**Screening of crystals that contain aluminium for a given elastic constant C44**

From a set of 12 crystals that contain aluminium, a crystal with an elastic constant C44 of 40.3 GPa, within 5.0 GPa, is to be found. For this, PET-OMAD-S calculations in UPET are carried out on one candidate after another.

The table below lists the formation energy of each candidate, as obtained in earlier calculations.

| candidate | structure | formation energy (eV/atom) |
|---|---|---|
| Al4Sb3As | P-43m | -0.18 |
| LiAlPBr | R3m | -0.23 |
| AlGa3InSb5 | R3m | -0.10 |
| Al4CuPt | R-3m | -0.51 |
| AlCuAg2 | P4/mmm | -0.07 |
| Al2Ga5Bi3As4 | R3m | -0.10 |
| ScAlGaN3 | I4mm | -1.14 |
| BaLaAl2Si2 | P6/mmm | -0.37 |
| YSc2AlN4 | P4/mmm | -1.71 |
| Al2Ga3BN6 | P3m1 | -0.84 |
| Al3Ga3Sb5P | P3m1 | -0.13 |
| TaAlAgRu | F-43m | -0.11 |

The choice of the next candidate is guided by earlier results for crystals that contain aluminium, in which a higher formation energy is mostly accompanied by a lower elastic constant C44. The first calculation concerns AlGa3InSb5. Its elastic constant C44 comes out at 21.5 GPa. To bring the result up, a candidate with a lower formation energy is needed. The next calculation is for LiAlPBr, with a formation energy of -0.23 eV/atom, and gives 2.1 GPa. With LiAlPBr, the search moved away from the target rather than toward it, in contradiction to the rule of thumb. Evidently more than the formation energy is involved. The search is carried on from here. To bring the result up, a candidate with a lower formation energy is needed. The next calculation is for BaLaAl2Si2, with a formation energy of -0.37 eV/atom, and gives 33.9 GPa. Joining the last two results by a straight line places the target near a formation energy of -0.40 eV/atom. Among the candidates left, Al4CuPt (-0.51 eV/atom) is the closest, and its calculation yields 39.7 GPa. This lies within the tolerance, and the crystal is accordingly the one being looked for.